We search 8 crystals of space group P6_222 for a mean nearest-neighbour distance of 2.42 Å, within 0.04 Å. Candidates are calculated one by one with SevenNet-l3i5 in SevenNet.

The candidates and their known mean atomic mass are as follows.

```
candidate  mean atomic mass (u)
TaSi2                        79
CO2                          15
TiO2                         27
SnS2                         61
GeO2                         35
TaGe2                       109
Mg2Pt                        81
Mg2Co                        36
```

Among crystals of space group P6_222, those with a higher mean atomic mass mostly have a larger mean nearest-neighbour distance, according to earlier results. The search follows this.

First comes Mg2Pt, with a result of 2.74 Å. This lies above the target. We move to a lower mean atomic mass and pick SnS2 (61 u). It gives 2.43 Å. This is the crystal we looked for.